### Finding the biaxial strain in its plane at which TlI (single layer) reaches a target film height

To find the biaxial strain in its plane that brings the film height of TlI (single layer) to 3.279 Å (tolerance 0.007 Å), we ran a series of PBEsol calculations in GPAW 26.7.0. Within this study, runs can be made at 0, +1.5, +3 and +4.5 % and at no other setting.

The first run, at +1.5 %, gives 3.322 Å.
To establish a direction after this too-high value, we calculated at 0 %, obtaining 3.390 Å.
At +3 %, the setting closest to the linear estimate of +2.4 %, the result is 3.276 Å.
This lies within the tolerance, and the search for 3.279 Å ended after three runs.